## Matching a set work function within a group of films with (110) faces that contain tellurium

Which of 12 films with (110) faces that contain tellurium has a work function of 4.045 eV, within 0.080 eV? We calculate the work function for one candidate at a time. Each run uses PBEsol in VASP. We start from known values. The table shows the mean nearest-neighbour distance of each candidate, taken from earlier calculations.

```
candidate            crystal structure                     film  mean nearest-neighbour distance (Å)
LiGaAgPTe(110)                       –  10 Å, Ag at the surface                               2.5217
Ba6Y3Nb3Te4O14(110)                  –   9 Å, Te at the surface                               2.2862
Eu2TeSe(110)                    P4/mmm                    6.2 Å                               3.0026
LiGaCuPTe(110)                       –  10 Å, Cu at the surface                               2.4413
WSnTe2S2(110)                     Imm2                   16.1 Å                               2.5230
CuTe(110)                    rock salt                    3.8 Å                               2.5410
PbTe(110)                    rock salt                    6.8 Å                               3.1406
PtReTe2S2(110)                    Imm2                    5.1 Å                               2.3960
LaTe(110)                    rock salt                    9.0 Å                               3.1324
Eu2TeS(110)                     P4/mmm                    9.1 Å                               2.9359
TaTe3Se(110)                         –   9 Å, Se at the surface                               2.7106
NbTe4(110)                      P4/mcc                   18.4 Å                               2.8349
```

Among films with (110) faces that contain tellurium, a larger mean nearest-neighbour distance mostly goes with a smaller work function. This is known from earlier results. It guides the choice of candidates.

First comes Ba6Y3Nb3Te4O14(110). The calculated work function is 4.166 eV.

We are above the target. Next is LiGaCuPTe(110), with a larger mean nearest-neighbour distance of 2.4413 Å. Its result is 4.908 eV.

The value for LiGaCuPTe(110) is further from the target than before. The mean nearest-neighbour distance alone does not decide the outcome. We keep searching. We are above the target. Next is TaTe3Se(110), with a larger mean nearest-neighbour distance of 2.7106 Å. Its result is 4.228 eV.

Draw a straight line through the last two points. It meets the target at a mean nearest-neighbour distance of about 2.7831 Å. We take NbTe4(110), with 2.8349 Å, which gives 4.089 eV.

This is the crystal we were looking for. The search stops here.